Volume per atom of Si2GeN4 (Pm) as a function of biaxial strain in the (100) plane

For Si2GeN4 (Pm), the biaxial strain in the (100) plane that gives a volume per atom of 11.67 Å³ within 0.02 Å³ is determined with GFN1-xTB, using tblite 0.8.0. The available settings are limited to -2.4, -1.6, -0.8 and 0 %.

The initial calculation is performed at −1.6 % and yields 11.60 Å³.

Because stretching a crystal usually gives it more volume, and the value so far is too low, the search was moved to −0.8 %. A value of 11.71 Å³ was found. No setting gives a result within the tolerance. The target of 11.67 Å³ lies between the results for the neighbouring settings −1.6 % and −0.8 %, but neither is close enough. The closest is −0.8 %, with 11.71 Å³. A straight line between the two results reaches 11.67 Å³ at about −1.09 %.